The pressure is sought at which BaIBr (half-Heusler) has a maximum zone-centre phonon frequency without LO shift of 137 cm⁻¹ within 2 cm⁻¹. Each run is an r2SCAN calculation in VASP. Settings other than 0, 2, 4 and 8 GPa are not available.

A first run at 0 GPa yields 93 cm⁻¹. Since the first run, at an extreme setting, came out too low, only the settings on one side remain. Setting 2 GPa follows and gives 106 cm⁻¹. A linear estimate from the last two runs puts the target near 6.8 GPa. The closest setting available is 8 GPa, which gives 136 cm⁻¹. This meets the target within the tolerance, and no further runs are needed.